The search concerns 8 crystals that contain antimony, and the goal is a bulk modulus of 58 GPa, within 3 GPa. With PBEsol+D3(BJ) in SIESTA, the candidates are calculated one at a time. Earlier calculations give the formation energy of each candidate, as listed in the following table.

```
candidate     structure  formation energy (eV/atom)
GaInSb2            P3m1                      -0.007
Ba2AgSbO6          I4/m                      -1.953
GaSb        zinc blende                      -0.075
Al2SbAs             R3m                      -0.176
SrBiSbO6           P312                      -1.649
BaSrAgSbO6          I-4                      -1.954
InSb        zinc blende                      -0.003
AlSb        zinc blende                      -0.044
```

For crystals that contain antimony, earlier results link a higher formation energy to a lower bulk modulus in most cases. The choice of the next candidate follows this rule. The first candidate is GaInSb2, whose bulk modulus comes out at 51 GPa. With the last value too low, Al2SbAs is taken next, as its formation energy (-0.176 eV/atom) is lower. The calculation yields 64 GPa. A straight line through the last two results puts the target at a formation energy of about -0.098 eV/atom. Of the crystals left, GaSb comes nearest, at -0.075 eV/atom, and gives 56 GPa. Since this falls within the tolerance, the search is complete and this crystal is the answer.